A change in volume per atom of 2.159 %, within 0.200 %, is looked for among 11 bromine-doped crystals. Candidates are calculated singly with PBE in Quantum ESPRESSO. The distance to the site's neighbours of each candidate, known from earlier calculations, is listed in the table below.

| candidate | crystal structure | defect | mean distance to neighbours (Å) |
|---|---|---|---|
| SnS2 | Fd-3m | Br-doped, cell of 24 atoms | 2.925 |
| ZrTe | NiAs type | Br-doped, cell of 36 atoms | 2.918 |
| MgCd3S4 | P-43m | Br-doped, cell of 32 atoms | 2.878 |
| GeO2 | P3_121 | Br-doped, cell of 27 atoms | 2.461 |
| Cd2SeS | P-4m2 | Br-doped, cell of 32 atoms | 2.935 |
| La2Sb2TeS | P4/nmm | Br-doped, cell of 24 atoms | 3.125 |
| Cd6Se5S | Cm | Br-doped, cell of 36 atoms | 2.953 |
| MgZnO2 | P3m1 | Br-doped, cell of 32 atoms | 2.470 |
| MgCd2Te2Se | P3m1 | Br-doped, cell of 24 atoms | 2.964 |
| ZnS | wurtzite | Br-doped, cell of 36 atoms | 2.681 |
| Hf2S | P6_3/mmc | Br-doped, cell of 24 atoms | 2.754 |

For bromine-doped crystals, earlier results indicate that the change in volume per atom is mostly smaller when the distance to the site's neighbours is larger. This trend was applied when selecting candidates.

The search is started with Br-doped GeO2. Its change in volume per atom is found to be 9.679 %. The value lies above the target, and a candidate with a larger distance to the site's neighbours is taken: Br-doped Cd6Se5S (2.953 Å), which gives 1.861 %. The linear estimate from the last two results is a distance to the site's neighbours of about 2.934 Å. The remaining candidate nearest to that is Br-doped Cd2SeS, at 2.935 Å, and it gave 2.050 %. This crystal matches the target of 2.159 % within the tolerance and is taken as the result of the search.